We look among 9 crystals of space group P4/nbm for a lattice parameter a of 6.319 Å within 0.010 Å, calculating one candidate after another with PBE+U in VASP.

Already available for all candidates is the mean atomic mass:

| candidate | mean atomic mass (u) |
|---|---|
| Eu2NiSi12 | 47 |
| Eu2Ga12Ni | 80 |
| Gd2Al4Ga8Pd | 72 |
| Gd2Ga12Ni | 81 |
| Eu2Ga10AgSi2 | 78 |
| Gd2Ga12Pd | 84 |
| Gd2Al12Cu | 47 |
| Gd2Al12Pt | 56 |
| EuAl2Te4 | 102 |

The choice is guided by earlier results for crystals of space group P4/nbm: a higher mean atomic mass mostly means a larger lattice parameter a. EuAl2Te4 comes first and yields 8.342 Å. The result is too high. Gd2Al12Pt, with the lower mean atomic mass of 56 u, follows and gives 5.990 Å. Below the target, so a higher mean atomic mass is needed: Gd2Al4Ga8Pd, at 72 u, gives 6.049 Å. Too low. Next is Eu2Ga10AgSi2, whose mean atomic mass is higher (78 u). Result: 6.316 Å. This crystal is therefore the answer, found after four runs.